The task is to set the share of As replaced by Sb so that the Young's modulus of AlAs (zinc blende) is 79.37 GPa, give or take 1.00 GPa. We use MACE-MPA-0 calculations in MACE. The runs are limited to 0, 25, 50, 75 and 100 %.

The first result, at 75 %, is 69.04 GPa. This is below the target. We cannot yet tell which way to move. A second run at 50 % gives 73.38 GPa. A straight line through the last two runs reaches the target at about 15 %. The nearest setting we can use is 25 %. It gives 79.80 GPa. This is within the tolerance, and the search is finished.